To find the biaxial strain in the (0001) plane at which ZrHfAl4C5 (R3m) has an in-plane stress of -6.90 GPa (within 0.70 GPa), I ran PET-OMat-S calculations in UPET. Runs are restricted to the following settings: -1.5, -0.75, +0.75 and +1.5 %.

At +1.5 %, the first calculation gives 6.32 GPa.

So far the value is too high. The next setting follows from the fact that more stretching needs more tensile stress, which points to -0.75 %. Its result is -3.48 GPa.

A straight line through the last two runs reaches the target at about -1.54 %. The nearest available setting is -1.5 %, which gives -7.20 GPa.

The value is acceptably close to -6.90 GPa, so no further runs are needed.

The table below lists every run from the steps above in chronological order.

| strain (%) | in-plane stress (GPa) |
|---|---|
| 1.5 | 6.32 |
| -0.75 | -3.48 |
| -1.5 | -7.20 |